The biaxial strain in the (0001) plane at which the mean nearest-neighbour distance of Al2InN3 (P3m1) reaches 1.908 Å, within 0.001 Å, is sought here by calculations with PET-MAD-S 1.6 in UPET. The settings considered here are restricted to -3, -1.5, 0, +1.5 and +3 %.

At 0 %, a value of 1.922 Å is obtained. It is known that stretching a crystal usually moves its atoms apart. With the current value too high, the calculation was therefore repeated at −1.5 %, which yielded 1.915 Å. A straight line through the last two runs reaches the target at about −3.0 %. The nearest available setting, −3 %, gives 1.907 Å. This lies within the tolerance, and the search was concluded after three runs.